This search aims to find which of 13 crystals of four elements reaches an elastic constant C12 of 146.36 GPa, to within 5.00 GPa. The calculations use PET-OMAD-S+D3(BJ) in UPET 0.3.1, one crystal after another. For every candidate, the formation energy is known from previous calculations, as the following table shows.

```
candidate    structure  formation energy (eV/atom)
YScGa2N4          R-3m                      -1.134
Cd6TeSe3S2        P3m1                      -0.488
ZnCd2HgS4         P3m1                      -0.584
Y2Al3GaN6         P3m1                      -1.272
ScBi2SbS6          R3m                      -0.838
Zn4CdTe2Se3        R3m                      -0.428
Al2Ga5InS8        P3m1                      -0.753
Al5SbAs2P2       I-4m2                      -0.330
Sc2Ga3InN6       P-3m1                      -0.853
Sb2TeSeS           R3m                      -0.200
Zn6TeSe3S2        P3m1                      -0.612
BiSb3Te2Se4        R3m                      -0.249
ScAl2GaN4         R-3m                      -1.335
```

In earlier calculations on crystals of four elements, a higher formation energy has mostly been accompanied by a lower elastic constant C12, which gives the search a sensible direction.

1. The search starts with Sb2TeSeS, which gives 19.21 GPa.
2. That is too low, so the next candidate should have a lower formation energy: YScGa2N4, with -1.134 eV/atom. It gives 158.18 GPa.
3. Since the value is above the target, the search moves to a crystal with a higher formation energy, namely Sc2Ga3InN6 (-0.853 eV/atom), which gives 145.31 GPa.

This is within the tolerance of the target value, so this crystal is the answer.